We want a minimum direct gap of 1.141 eV for InSe (single layer), within 0.030 eV. The setting to change is the biaxial strain in its plane. All runs are PBE calculations in GPAW 26.7.0. We can only run the calculation at 0, +1.2, +2.4 and +4.8 %. No other settings are available.

At +4.8 %, the first run gives 0.824 eV. The first setting lies at the end of the range. Its value is too low. So the search continues on the one side that is left, with +1.2 %. This gives 1.325 eV. By a straight line through the last two runs, the target lies near +2.5 %. The nearest setting is +2.4 %. It yields 1.142 eV. This meets the target. The search is over after three runs.